Tuning the mean nearest-neighbour distance of SrNb2C2 (P2/m) by biaxial strain in the (010) plane

To find the biaxial strain in the (010) plane that brings the mean nearest-neighbour distance of SrNb2C2 (P2/m) to 2.206 Å (within 0.003 Å), a series of r2SCAN calculations was run in the unnamed code. Only the following settings can be checked: -2, -1, 0, +1 and +2 %.

Starting at 0 % yields 2.217 Å.

At this stage the value is too high. Given that stretching a crystal usually moves its atoms apart, -1 % is the setting to try. It returns 2.204 Å.

That is within tolerance of the target, so the search stops here.